**Matching a set volume per atom within crystals that contain aluminium**

Which of the 10 crystals that contain aluminium reaches a volume per atom of 9.773 Å³, within 0.700 Å³, follows from calculations with PBE in VASP 6.6.1, run for one candidate at a time. Each candidate comes with a known mean atomic mass, given below.

```
candidate,mean atomic mass (u)
Al2Ga2PN3 (Amm2),33.30
AlInTl4Sb6 (Cm),140.82
Al3CuPtRh (P4mm),73.75
Pr3HoAlFe (F-43m),111.75
ScTa2AlO8 (Imm2),46.82
CaAl2 (P6/mmm),31.35
Al3BN4 (Pm),18.47
Al2NiAgSn2 (P-6m2),76.32
YAl2In2N5 (Cm),44.25
LiAlSi2O6 (C2/c),18.61
```

Among crystals that contain aluminium, a higher mean atomic mass mostly goes with a larger volume per atom, according to earlier results. The search uses this to choose candidates.

Starting with ScTa2AlO8, the search obtains 11.384 Å³. The value is too high, so YAl2In2N5, with a lower mean atomic mass of 44.25 u, comes next and gives 14.033 Å³. Against the rule of thumb, YAl2In2N5 lands further from the target. The mean atomic mass is not all that counts. Since the value lies above the target, the search picks LiAlSi2O6, whose mean atomic mass of 18.61 u is lower. It gives 10.063 Å³. This crystal is the one the search looks for, so the search stops here.